Runs with optB88-vdW in VASP 6.6.1 determine the biaxial strain in the (001) plane at which Ba2TiSnO6 (P4/mmm) has a density of 6.474 g/cm³, within 0.010 g/cm³. Runs are possible at 0, +0.8, +1.6 and +2.4 % only.

The first run, at 0 %, gives 6.541 g/cm³.

So far the result is too high, and stretching a crystal usually lowers its density. The next run therefore uses +0.8 % and yields 6.471 g/cm³.

This result is close enough to 6.474 g/cm³, and the search ends after two runs.

Between the runs, interpolation gives about +0.766 % for exactly 6.474 g/cm³.